For SrPbCl4 (R-3m), the minimum direct gap depends on the strain along [11-20] under uniaxial stress. The aim is a minimum direct gap of 4.709 eV, within 0.007 eV. We calculate it with r2SCAN in VASP. Each structure had first been relaxed with a different method, PBE. Only the settings 0, +1.5, +3 and +4.5 % can be computed. Values between them are not available.

The first run, at 0 %, gives 4.598 eV. The value from the first run is too low. That run used the outermost setting, so nothing lies further in that direction. We therefore turn to +3 %, and obtain 4.687 eV.

The step was in the right direction but too small. The next setting is +4.5 %. There the value is 4.724 eV. No available setting meets the target. The results for +3 % and +4.5 % enclose 4.709 eV, yet both fall outside the tolerance. Of these, +4.5 % comes nearest, with 4.724 eV. Linear interpolation places the target at about +3.9 %.